Using VASP with r2SCAN+D3(BJ), I determine at which pressure the lattice parameter c of GaB5P3N3 (P3m1) is 17.49 Å, to within 0.01 Å. The set of settings I can compute is fixed to 0, 1.5, 3 and 4.5 GPa, and no other setting can be checked.

I begin with a run at 4.5 GPa and obtain 17.20 Å. The last run left the value too low. Given that pressure usually shortens the lattice parameters, the next setting should be 1.5 GPa. With it I get 17.38 Å.

A straight line through the last two runs reaches the target at about -0.3 GPa. The nearest available setting is 0 GPa, which gives 17.49 Å. With this the target is met, and I close the search after three runs.